This memo describes a search for the share of Te replaced by Se at which Te (Pm-3m) has a density of 6.766 g/cm³, with a tolerance of 0.040 g/cm³. The calculations use PBEsol in the unnamed code. Calculations are available only at the following settings: 0, 37.5, 50, 75 and 100 %.

At 100 %, the initial run gives 6.065 g/cm³.

The opening run was placed at the end of the range and returned a value below the target. This leaves candidate settings on one side only. The run at 75 % follows and yields 6.330 g/cm³.

A straight line through the last two runs reaches the target at about 34 %. The nearest available setting is 37.5 %, which gives 6.584 g/cm³.

Using a linear estimate from the last two runs, the target lies at about 11 %. The nearest available setting, 0 %, gives 6.783 g/cm³.

The result agrees with the target of 6.766 g/cm³ within the tolerance, so no further runs are needed.